At what thickness of a film with (100) faces does the minimum direct gap of GaAlP2 (P-4m2) equal 1.28 eV to within 0.03 eV? This is determined by PBEsol calculations in GPAW 26.7.0. Crystal structures were relaxed beforehand with PBE. Calculations are available only at the following settings: 5.8, 9.7, 13.6 and 17.5 Å.

At 17.5 Å the calculation yields 1.50 eV.

With 9.7 Å, the next run gives 1.29 eV. This setting was chosen because the first run, made at the outermost available setting, gave a value above the target, which leaves settings on one side only.

The result lies within the tolerance, so the search ends here.